Search over strain along [1-100] under uniaxial stress for a target minimum direct gap of KLaTe2 (R-3m)

Which strain along [1-100] under uniaxial stress gives KLaTe2 (R-3m) a minimum direct gap of 3.33 eV within 0.01 eV? Calculations with PBE0@PBE in GPAW 26.7.0 answer this. The geometries come from a prior relaxation with PBEsol. No settings other than -3, -2, -1 and 0 % can be run.

At 0 %, the first calculation yields 3.52 eV. Since the first run, at the extreme setting, came out too high, the search can only move in one direction. -1 % comes next and gives 3.46 eV. A straight line through the last two runs reaches the target at about -3.2 %. The nearest available setting is -3 %, which gives 3.34 eV. This is within the tolerance, so the search ends after three runs.

Table of all runs in chronological order:

```
strain (%)  minimum direct gap (eV)
0                              3.52
-1                             3.46
-3                             3.34
```